We ask at which pressure the shear modulus of SiC (zinc blende) reaches 191 GPa, within 1 GPa. We answer this with PBEsol calculations in Quantum ESPRESSO 7.5. Calculations are available only at 0, 5, 10 and 15 GPa.

At 0 GPa, the first calculation yields 188 GPa.

At the edge of the available range, the first setting gives a value below the target. The search is thus restricted to one side. Setting 5 GPa is tried next and yields 192 GPa. It matches 191 GPa within the tolerance. The search ends after two runs.